## Screening the minimum optical phonon frequency of crystals with the fluorite structure

The question is which of 11 crystals with the fluorite structure has a minimum optical phonon frequency of 245.28 cm⁻¹, within 9.00 cm⁻¹. The minimum optical phonon frequency is calculated with r2SCAN in the unnamed plane-wave code, one candidate at a time. The table below lists the mean nearest-neighbour distance of every candidate, taken from earlier calculations.

| candidate | mean nearest-neighbour distance (Å) |
|---|---|
| PtSi2 | 2.496 |
| ZrO2 | 2.204 |
| CdF2 | 2.333 |
| PdSi2 | 2.498 |
| CoSi2 | 2.301 |
| ZnIn2 | 2.832 |
| CeO2 | 2.354 |
| RuSi2 | 2.440 |
| NbH2 | 1.969 |
| SrF2 | 2.507 |
| PbF2 | 2.564 |

For crystals with the fluorite structure, earlier results link a larger mean nearest-neighbour distance with a lower minimum optical phonon frequency in most cases, which indicates where to look next.

1. The first candidate is PtSi2, with a minimum optical phonon frequency of 255.40 cm⁻¹.
2. The next candidate, SrF2, has a larger mean nearest-neighbour distance of 2.507 Å, chosen because the last result was too high. Its result is 221.73 cm⁻¹.
3. The next candidate, PdSi2, has a smaller mean nearest-neighbour distance of 2.498 Å, chosen because the last result was too low. Its result is 246.89 cm⁻¹.

With this result the crystal sought is found, and no further candidates are examined.